# Screening of crystals that contain scandium for a specified minimum direct gap

This memo sets out a search among 11 crystals that contain scandium for a minimum direct gap of 1.28 eV within 0.09 eV, calculating one candidate at a time with PBEsol in SIESTA. The mean nearest-neighbour distance of each candidate is known from earlier calculations and is listed below.

```
candidate,structure,mean nearest-neighbour distance (Å)
ScAl2InO6,P-3m1,1.93
YSc3InN5,Cm,2.23
ScSbSe3,R3m,2.70
Sc2InN3,Immm,2.22
LaScO3,P2/m,2.18
ScAgS2,P3m1,2.49
ScOF,R-3m,2.15
YScIn2O6,P-3m1,2.14
YSc2Ga2N5,R3m,2.21
LiScS2,R-3m,2.57
Sc3InO6,Cm,2.04
```

The selection draws on earlier results for crystals that contain scandium, in which a larger mean nearest-neighbour distance has mostly been accompanied by a smaller minimum direct gap.

Sc2InN3 was calculated first and gives 1.55 eV. Since the value is too high, the search moves to a larger mean nearest-neighbour distance and takes YSc3InN5 (2.23 Å), which yields 1.28 eV. That matches the target of 1.28 eV, so this is the crystal being looked for.